This problem asks for the pressure that brings the basal-plane thermal expansion coefficient at 300 K of VB2 (P6/mmm) to 4.6 ×10⁻⁶/K, within 0.1 ×10⁻⁶/K. Each run is a PET-OMAD-S calculation in UPET. A run may be performed at each of the settings 0, 5, 10 and 15 GPa, but at no other setting.

The initial calculation at 0 GPa yields 3.8 ×10⁻⁶/K.
The first run, at the extreme setting, gave a value that was too low, which leaves only one direction open. The run at 10 GPa comes next and yields 6.1 ×10⁻⁶/K.
Drawing a straight line through the last two points puts the target near 3.5 GPa. The next run is therefore made at 5 GPa, the nearest available setting, and gives 4.6 ×10⁻⁶/K.
This result is acceptable within the tolerance, which ends the search.